We look for the strain along [100] under uniaxial stress at which In3AsP2 (Imm2) has a minimum direct gap of 0.77 eV. A result within 0.01 eV of this counts as a match. All runs use HSE06 in VASP. These calculations did not relax the structures themselves. The structures had already been relaxed with PBE. Only the following settings are open to us for calculations: 0, +1.5, +3 and +4.5 %. Any answer must come from one of these.

We begin at 0 %. This first run gives 0.86 eV.

A value that is too high at an extreme setting narrows the search a good deal: only the settings on one side are left. Following this, we move on to +3 %. The calculation gives 0.66 eV.

A straight line through the last two runs reaches the target at about +1.3 %. The nearest setting available is +1.5 %, and it gives 0.76 eV.

That result lies within the tolerance, and we can stop here. The search took three runs.